The task was to find which of 9 crystals of four elements had a band gap of 8.202 eV, within 0.300 eV. The band gap was calculated with rev-vdW-DF2 in CP2K for one candidate at a time. Structural relaxation had been carried out earlier with LDA, and the relaxed structures were used as given. The table below gives the mean atomic mass of every candidate, which was known beforehand.

\begin{tabular}{lrr}
\hline
candidate & structure & mean atomic mass (u) \\
\hline
Cs2YAgF6 & Fm-3m & 58 \\
BaSrZr2O6 & Fm-3m & 50 \\
Cs2KYF6 & Fm-3m & 51 \\
HfNbCN & R3m & 74 \\
Cs2LiYF6 & Fm-3m & 48 \\
Cs2NaYF6 & Fm-3m & 49 \\
Cs2RbYF6 & Fm-3m & 55 \\
Ta2Nb2BC & P-3m1 & 95 \\
Os2P2NCl & Pc & 82 \\
\hline
\end{tabular}

For crystals of four elements, earlier results had shown that the mean atomic mass and the band gap mostly moved in opposite directions, with a higher mean atomic mass giving a smaller band gap. We relied on this when choosing.

1. We started with Cs2KYF6, which gave 7.094 eV.
2. That was too low, so a crystal with a lower mean atomic mass came next: Cs2LiYF6, whose mean atomic mass was 48 u. It gave 8.071 eV.

This crystal met the requirement, and no further candidates were checked.